### Selecting by mean nearest-neighbour distance among crystals of space group P31m

The task is to identify, from 9 crystals of space group P31m, a crystal whose mean nearest-neighbour distance equals 2.471 Å within 0.030 Å. I proceed candidate by candidate, calculating the mean nearest-neighbour distance with GFN1-xTB in tblite 0.8.0.

The following table shows the mean atomic mass for each candidate, known in advance.

```
candidate    mean atomic mass (u)
Ta2NbSi9C12                  35.5
Ga5InAs3P3                   65.1
Al6SbAs3P2                   47.5
SiGe8Sn3                     80.4
AlB5N6                       13.8
Ga6As3P2N                    59.9
ZrSi5C6                      25.3
Cu6Br5Cl                     68.0
B6SbP2N3                     24.2
```

In earlier results for crystals of space group P31m, the mean atomic mass and the mean nearest-neighbour distance have mostly risen together, a higher mean atomic mass going with a larger mean nearest-neighbour distance. I follow this trend in picking the next candidate.

For B6SbP2N3, the first candidate, I obtain 1.711 Å. The result is below the target. Moving to a higher mean atomic mass, I took SiGe8Sn3, at 80.4 u, which gives 2.511 Å. The result is above the target. Moving to a lower mean atomic mass, I took Cu6Br5Cl, at 68.0 u, which gives 2.455 Å. With this, I have found the crystal sought. The search took three runs.